The target is a transverse speed of sound of 3.64 km/s, within 0.08 km/s. There are 9 crystals of space group Amm2 to choose from. Each is calculated in turn with PET-OMAD-S in UPET.

The mean atomic mass is known for all candidates. It is listed below.

| candidate | mean atomic mass (u) |
|---|---|
| Sc3ZrB2C4 | 29.6 |
| NbW2CN2 | 83.4 |
| Y3Mg3Ag2Hg | 84.0 |
| Ti3Ta3Si4 | 79.9 |
| Ti2Pd3MoGe3 | 81.0 |
| Zn2CdHg5Se4S4 | 105.6 |
| Al2InBSb2As2 | 71.6 |
| VW2CN2 | 76.4 |
| TaW2CN2 | 98.1 |

Among crystals of space group Amm2, a higher mean atomic mass mostly goes with a lower transverse speed of sound. This follows from earlier results and guides the search. We start with Ti2Pd3MoGe3, which gives 2.65 km/s. The value falls short of the target. VW2CN2, whose mean atomic mass is lower at 76.4 u, is calculated next. It gives 3.80 km/s. The last two results, on a straight line, put the target near 77.0 u in mean atomic mass. The nearest remaining candidate, Ti3Ta3Si4 (79.9 u), gives 3.58 km/s. The result for Ti3Ta3Si4 is 3.58 km/s, which meets the target of 3.64 km/s. The search needed three runs.